This page records a search among 12 crystals of space group P-6m2 for a minimum direct gap of 0.52 eV (tolerance 0.10 eV). Each candidate was calculated individually with r2SCAN+D3(BJ) as implemented in the unnamed code. The table below gives, for each candidate, the formation energy obtained in earlier calculations.

```json
[
  {"candidate": "K3Na3Bi2", "formation energy (eV/atom)": -0.478},
  {"candidate": "WMoSe2S2", "formation energy (eV/atom)": -0.830},
  {"candidate": "TiSiO4", "formation energy (eV/atom)": -3.070},
  {"candidate": "AlBPN", "formation energy (eV/atom)": -0.555},
  {"candidate": "MoTeSe", "formation energy (eV/atom)": -0.496},
  {"candidate": "LiBiO2", "formation energy (eV/atom)": -1.445},
  {"candidate": "InSe", "formation energy (eV/atom)": -0.666},
  {"candidate": "WMoS4", "formation energy (eV/atom)": -1.033},
  {"candidate": "InTe", "formation energy (eV/atom)": -0.451},
  {"candidate": "Y2ScAlO6", "formation energy (eV/atom)": -3.726},
  {"candidate": "InS", "formation energy (eV/atom)": -0.762},
  {"candidate": "B2PN", "formation energy (eV/atom)": 0.131}
]
```

Among crystals of space group P-6m2, a higher formation energy has in earlier results mostly gone together with a smaller minimum direct gap, and the search makes use of this.

For InTe, the first candidate, the calculated minimum direct gap is 0.76 eV. To lower the result, a candidate with a higher formation energy is needed. B2PN, at 0.131 eV/atom, gives 0.56 eV. Since the value is within the tolerance, this crystal is identified as the one sought, and no further candidates need to be examined.